The aim was to find the thickness of a film with (100) faces at which the band gap of YSc2InN4 (I4/mmm) reached 0.959 eV, within 0.010 eV. Calculations with LDA in CP2K 2026.2 were used. Before these calculations, the structures were relaxed with r2SCAN. Runs were possible only at 4.6, 7, 9.3 and 11.6 Å.

The search started at 9.3 Å, which gave 0.917 eV. Since the result was too low and the direction was not yet known, a run at 7 Å was added. It returned 0.959 eV. This was within the tolerance, and the search for 0.959 eV ended after two runs.